**Searching crystals that contain aluminium for a given minimum direct gap**

Candidates: 12 crystals that contain aluminium. Target minimum direct gap: 3.9 eV, within 0.1 eV. Method: LAK in VASP 6.6.1, one candidate at a time. These calculations start from structures relaxed with PBEsol. For every candidate, the mean atomic mass is already known:

```
candidate   structure  mean atomic mass (u)
Sc4AlN5          R-3m                    28
Al5SbAs2P2        R3m                    47
AlGaIn2Sb4        R3m                   102
GaAlN2           R-3m                    31
Y2Sc2AlN5        R-3m                    36
ZnAl2O4        spinel                    26
Al2In2AsP3       P3m1                    56
YSc2AlN4        I-4m2                    33
AlIn6As3P4        R3m                    76
AlGaIn2N4        P3m1                    48
YAlInN3          Amm2                    45
Al3Sb2P         I-4m2                    59
```

The choice is guided by earlier results for crystals that contain aluminium. There, a higher mean atomic mass usually means a smaller minimum direct gap.

First up: AlGaIn2Sb4, with a calculated minimum direct gap of 0.3 eV. This undershoots. The search turns to YAlInN3, whose mean atomic mass is lower at 45 u. The result is 0.7 eV. The result falls short of the target. So the search moves to a lower mean atomic mass, picking ZnAl2O4 (26 u). The result is 5.0 eV. A straight line through the last two results points to a mean atomic mass of roughly 31 u. Among those left, GaAlN2 is nearest with 31 u. Its result is 3.9 eV. The result matches 3.9 eV. This crystal is the answer.